Which of 11 crystals that contain indium has a minimum direct gap of 2.44 eV, within 0.10 eV? I calculated the minimum direct gap with HSE06@PBE in GPAW, one candidate at a time. All calculations start from structures that I relaxed earlier with r2SCAN.

I already had the mean atomic mass for each candidate, as given below.

<table>
<tr><th>candidate</th><th>structure</th><th>mean atomic mass (u)</th></tr>
<tr><td>In4CO4</td><td>Cmc2_1</td><td>59</td></tr>
<tr><td>In4AsP3</td><td>Cm</td><td>78</td></tr>
<tr><td>AlIn4As4P</td><td>Cm</td><td>82</td></tr>
<tr><td>Al3Ga2InN6</td><td>P31m</td><td>35</td></tr>
<tr><td>GaInO3</td><td>R-3</td><td>47</td></tr>
<tr><td>AlGaIn2S6</td><td>P1</td><td>52</td></tr>
<tr><td>Al2Ga3InSb6</td><td>Cm</td><td>92</td></tr>
<tr><td>TaInO4</td><td>P2/c</td><td>60</td></tr>
<tr><td>YInN2</td><td>P2_1/m</td><td>58</td></tr>
<tr><td>AlInAsP</td><td>Cm</td><td>62</td></tr>
<tr><td>In2O3</td><td>Ia-3</td><td>56</td></tr>
</table>

For crystals that contain indium, earlier results indicate that a higher mean atomic mass mostly goes with a smaller value of minimum direct gap, and I chose the candidates with this in mind.

My first calculation was for In4AsP3. The result is 1.02 eV.

Since the result is too low, the next candidate has a lower mean atomic mass. I chose AlInAsP (62 u), which gives 1.77 eV.

A straight line through the last two results puts the target at a mean atomic mass of about 48 u. Of the remaining candidates, GaInO3 comes nearest, at 47 u. It gives 3.47 eV.

The linear estimate from the last two results is a mean atomic mass of about 56 u. Among the remaining crystals, In2O3 with 56 u is nearest, and its result is 2.50 eV.

So this is the crystal that the search was meant to find, reached after four runs.